# Which of the crystals of space group P4mm has the wanted Young's modulus

We want a crystal with a Young's modulus of 189 GPa, to within 10 GPa, from a list of 12 crystals of space group P4mm. The calculations, with PET-OMat-S in UPET, go one candidate at a time.

For each of the candidates, the mean nearest-neighbour distance is known from previous calculations:

| candidate | mean nearest-neighbour distance (Å) |
|---|---|
| Ti3Ta3C4N2 | 2.17 |
| TiAlNiRu | 2.59 |
| Ta2CrWN2 | 2.15 |
| Hf2Sn2PI | 2.87 |
| Ca2Hg2SbAs | 2.85 |
| MnFe2Ni7Pd2 | 2.52 |
| NbAlRhRu | 2.64 |
| Y3Ti3Al2C2 | 2.36 |
| TiTaCuRu | 2.66 |
| NbAlCoNi | 2.51 |
| Ti2ZnPd | 2.70 |
| Ni2Pd2SiGe | 2.37 |

For crystals of space group P4mm, earlier results suggest a useful rule: where the mean nearest-neighbour distance is larger, the Young's modulus is mostly lower. This helps decide which candidate to try.

We start with Hf2Sn2PI. Its Young's modulus is 89 GPa. Too low, so we move to a smaller mean nearest-neighbour distance. The choice is TiTaCuRu, whose mean nearest-neighbour distance is 2.66 Å, and its result is 188 GPa. With this, the target of 189 GPa is met within the tolerance, and the search among the crystals is over.